## Locating a target value of refractive index among crystals of four elements

The aim of this search is to identify, among 8 crystals of four elements, one whose refractive index equals 1.88 to within 0.05. Each candidate was calculated individually with ABINIT 10.8.3 at the PBE level. Each candidate's band gap is already known from earlier calculations, and the values are tabulated as follows.

```
candidate,structure,band gap (eV)
ScAl2GaN4,Pm,3.1
ScAl2GaN4,Cm,2.9
YScInN3,P3m1,1.2
MgZn2SeS2,P3m1,1.6
CsKICl,R3m,3.8
NaLiBrCl,R3m,4.5
ScAlGaN3,Imm2,1.7
CsRbICl,P4mm,4.1
```

Among crystals of four elements, a larger band gap has in earlier results mostly gone with a lower refractive index. The selection of candidates was guided accordingly.

1. The calculation for ScAl2GaN4 (Cm), the first candidate, gives 2.36.
2. Since the result is too high, a candidate with a larger band gap was selected, namely CsKICl (3.8 eV), which gives 1.61.
3. The value lies below the target. The next candidate, ScAl2GaN4 (Pm), has a smaller band gap of 3.1 eV and yields 2.35.

The search ended without success. Judging from the values already computed and from the rule by which candidates were chosen, a suitable crystal would have its band gap in the range 3.1 eV to 3.8 eV. No remaining candidate meets this condition. Of those calculated, CsKICl came closest, at 1.61.